At which pressure does the volume per atom of Be (hcp) reach 7.54 Å³, within 0.03 Å³? Calculations with PBEsol in VASP 6.6.1 answer this. Calculations are available only at the following settings: 0, 2.5, 5 and 10 GPa.

The search begins at 2.5 GPa, where the result is 7.70 Å³. The value so far is too high. Since pressure lowers the volume per atom, the next setting should lie on the side this indicates, so we try 5 GPa. It gives 7.56 Å³. This is within the tolerance of the target, so the search ends here.